We seek the strain along a shortest lattice vector under uniaxial stress at which V2O5 (single layer) has an effective electron mass of 2.181 mₑ, within 0.020 mₑ. The answer comes from PBE calculations in VASP. Only the settings -1.2, 0, +1.2 and +2.4 % are available for runs.

The search begins at -1.2 %, with a result of 2.506 mₑ. The search started from an extreme setting. That run gave a value that was too high. All remaining settings therefore lie on one side. The next choice was 0 %, which gave 2.326 mₑ. By a linear estimate from the last two runs, the target lies near +1.0 %. The closest setting is +1.2 %. Its result is 2.187 mₑ. This is within the tolerance, and the search ends.